## Screening crystals of space group P-3m1 that contain sulfur for longitudinal speed of sound

This section identifies which of 12 crystals of space group P-3m1 that contain sulfur has a longitudinal speed of sound of 3.533 km/s, within 0.050 km/s. The longitudinal speed of sound is calculated for one candidate at a time with PBE in VASP. The following table gives the known mean atomic mass of every candidate.

```
candidate	mean atomic mass (u)
MgZn2Se2S	58
K2BaS2	56
MgCd2Se2S	73
MnCdS2	58
Ge2PbS3	75
ScGaAu2S4	80
MgSn2Se2S	75
Hf2P2S	90
CdPb2S3	104
BaNa2S2	49
MgPb2Se2S	105
Mg3SO2	23
```

The choice of candidates rests on a trend seen in earlier results for crystals of space group P-3m1 that contain sulfur, where a higher mean atomic mass mostly comes with a lower longitudinal speed of sound.

Calculated first, MgZn2Se2S has a longitudinal speed of sound of 4.874 km/s. As the result exceeds the target, the next candidate has a higher mean atomic mass. This is ScGaAu2S4, at 80 u, which gives 3.931 km/s. By a linear estimate, the target corresponds to a mean atomic mass of about 89 u. Hf2P2S, whose mean atomic mass of 90 u is nearest among the remaining candidates, yields 3.562 km/s. This crystal thus meets the target of 3.533 km/s within the tolerance and ends the search after three runs.